We have 15 films that contain selenium and want one with an ionisation energy of 6.004 eV, give or take 0.070 eV. The ionisation energy is obtained from PBE calculations in GPAW, for one candidate after another. The following table collects the mean nearest-neighbour distance of the candidates, as found in earlier calculations.

```
candidate	crystal structure	film	mean nearest-neighbour distance (Å)
Cs2Se3(100)	Cmc2_1	8.1 Å	2.87
BiSbSe3(100)	Pnma	17.4 Å	2.72
ZnCdSeS(11-20)	P3m1	8.2 Å	2.41
GaCuSe2(110)	I-42d	10.0 Å	2.41
GaInTeSe(100)	C2	12.7 Å	2.68
Ga2SeS2(100)	Imm2	3.7 Å	2.26
HgSe(10-10)	P3_221	8.7 Å	2.52
Pb3TeSe2(100)	Immm	12.8 Å	2.95
Sc2GeTe3Se(010)	Imm2	8.8 Å	2.72
CdHgTeSe(11-20)	–	9 Å, Te at the surface	2.70
Pb2SeS(110)	P4/mmm	6.1 Å	2.74
SnPbSeS(11-20)	R3m	6.4 Å	2.65
Cd2HgSeS2(11-20)	P3m1	4.3 Å	2.51
Pb3Te2Se(11-20)	P-3m1	9.1 Å	2.98
Zr2Ti2SeO7(100)	–	8 Å, Se at the surface	1.97
```

The choice is guided by what earlier results show for films that contain selenium, namely that a larger mean nearest-neighbour distance mostly comes with a lower ionisation energy. We calculate Cd2HgSeS2(11-20) first and obtain 5.783 eV. The result lies below the target. We therefore move to ZnCdSeS(11-20), with a smaller mean nearest-neighbour distance of 2.41 Å, and obtain 5.998 eV. This is the crystal we were looking for, and the search ends here.